At what thickness of a film with (010) faces does the work function of ZrSi (Pnma) reach 3.748 eV, to within 0.020 eV? We answer this with calculations using PBE in Quantum ESPRESSO 7.5. Only the settings 3.8, 5.7, 7.6 and 9.5 Å are open to calculation, and no values in between can be tried.

Starting at 3.8 Å, we find 3.868 eV. Starting at an end of the range gave a value that was too high. That leaves a single direction to search in, and the next choice is 7.6 Å. It yields 3.534 eV. The target is caught between 3.8 Å and 7.6 Å. A run at 5.7 Å, in between, gives 3.739 eV. This is within the tolerance, and the search ends here after three runs.